The question addressed was which of 12 crystals with the rock-salt structure would have a volume per atom of 11.8 Å³ with a tolerance of 1.0 Å³. Calculations with BLYP in GPAW were performed on one candidate at a time. The candidates are listed below together with their mean atomic mass, which was known in advance.

| candidate | mean atomic mass (u) |
|---|---|
| PbS | 119.63 |
| CaO | 28.04 |
| PbTe | 167.40 |
| NbC | 52.46 |
| BaS | 84.70 |
| HfN | 96.25 |
| KI | 83.00 |
| TiC | 29.94 |
| PbSe | 143.09 |
| AlCl | 31.22 |
| CdO | 64.20 |
| GaN | 41.87 |

In earlier results for crystals with the rock-salt structure, crystals whose mean atomic mass was higher mostly also had a larger volume per atom. Candidates were chosen with this in mind. For CdO, the first candidate, the calculated volume per atom was 14.1 Å³. Being too high, the result led to the choice of NbC, a crystal with a lower mean atomic mass of 52.46 u, which yielded 11.6 Å³. The value agreed with the target of 11.8 Å³, so this crystal was taken as the one sought.